### A screen of crystals that contain tantalum for a chosen electronic permittivity

The task is to find, among 12 crystals that contain tantalum, a crystal with an electronic permittivity of 3.443 within 0.100. We calculate one candidate after another with r2SCAN, using the unnamed plane-wave code.

From earlier calculations, I already know the minimum direct gap of every candidate:

| candidate | structure | minimum direct gap (eV) |
|---|---|---|
| Sr2TaAlO6 | Fm-3m | 4.18 |
| K2TaNbO6 | Fm-3m | 2.24 |
| Ca3Ta2O8 | R-3m | 4.80 |
| TaNbBi2O8 | P2 | 2.71 |
| LiTaO3 | R3c | 4.38 |
| Sr3Ta2O8 | R-3m | 4.89 |
| K3TaO8 | I-42m | 4.11 |
| TaNbAg2O6 | R-3 | 1.98 |
| Ba3Ta2O8 | R-3m | 5.28 |
| Ba4Ta2O9 | P6_3/m | 4.59 |
| LiTaCu2Se4 | P-42m | 2.10 |
| LuTa3O9 | Pnma | 3.23 |

Earlier results show a trend for crystals that contain tantalum. When their minimum direct gap is larger, their electronic permittivity is mostly lower, so I let this guide the choice. For the first candidate, TaNbAg2O6, we obtain 6.491. With the result above the target, we turn to a larger minimum direct gap. The candidate Sr3Ta2O8 has a minimum direct gap of 4.89 eV and gives 3.334. Drawing a straight line through the last two points, we find the target at a minimum direct gap of roughly 4.79 eV. We choose Ca3Ta2O8, whose minimum direct gap of 4.80 eV lies closest, and obtain 3.405. The result falls within the tolerance, so this is the crystal the search is after.